We search 9 crystals with the antifluorite structure for one with an effective electron mass of 0.354 mₑ to within 0.004 mₑ, running PBEsol calculations in Quantum ESPRESSO 7.5 one candidate at a time.

Earlier calculations give the band gap of each candidate, listed below.

```json
[
  {"candidate": "Be2C", "band gap (eV)": 1.076},
  {"candidate": "K2Te", "band gap (eV)": 2.183},
  {"candidate": "Mg2C", "band gap (eV)": 0.691},
  {"candidate": "Li2Se", "band gap (eV)": 2.811},
  {"candidate": "Na2Se", "band gap (eV)": 1.985},
  {"candidate": "Li2S", "band gap (eV)": 3.207},
  {"candidate": "K2S", "band gap (eV)": 2.372},
  {"candidate": "K2Se", "band gap (eV)": 2.129},
  {"candidate": "Rb2Te", "band gap (eV)": 1.899}
]
```

Among crystals with the antifluorite structure, a larger band gap has mostly gone with a larger effective electron mass in earlier results, which helps us decide what to try.

The first candidate is Na2Se, with an effective electron mass of 0.226 mₑ.

The value falls short, so we look for a larger band gap. Li2S has 3.207 eV and gives 0.393 mₑ.

A linear estimate from the last two results points to a band gap near 2.922 eV. Among those left, Li2Se is closest with 2.811 eV, and its result is 0.367 mₑ.

The last two results, joined by a straight line, call for a band gap of about 2.613 eV. We take K2S, the nearest remaining match at 2.372 eV, and get 0.354 mₑ.

With this result within the tolerance, we have found our crystal after four runs in total.